Goal: find the biaxial strain in the (001) plane at which the density of TaSiGe (I4mm) reaches 10.293 g/cm³, within 0.020 g/cm³. Calculations with PET-OMAD-S in UPET. Runs are possible only at -0.75, 0, +0.75 and +1.5 %.

The starting run, at -0.75 %, yields 10.392 g/cm³. As stretching a crystal usually lowers its density, a value that is too high calls for a step toward +0.75 %. That run gives 10.182 g/cm³. A straight line through the last two runs reaches the target near -0.04 %. Nearest available setting 0 % gives 10.290 g/cm³. The target is met within tolerance after three runs. No further runs.